Tuning the density of states near the Fermi level of Ni2AuSn (P4/mmm) by biaxial strain in the (001) plane

Ni2AuSn (P4/mmm): vary biaxial strain in the (001) plane until the density of states near the Fermi level is 0.63 states/eV per atom (tolerance 0.01 states/eV per atom). Calculated with PBE using FLEUR. Runs are available only at 0, +1.2, +2.4 and +3.6 %.

Start at +1.2 %. Result: 0.58 states/eV per atom.

Value too low. Probe at +2.4 % to find the direction: 0.55 states/eV per atom.

Estimate by straight line: -0.8 %. Next run at 0 %: 0.63 states/eV per atom.

The result is close enough to 0.63 states/eV per atom. Search ends.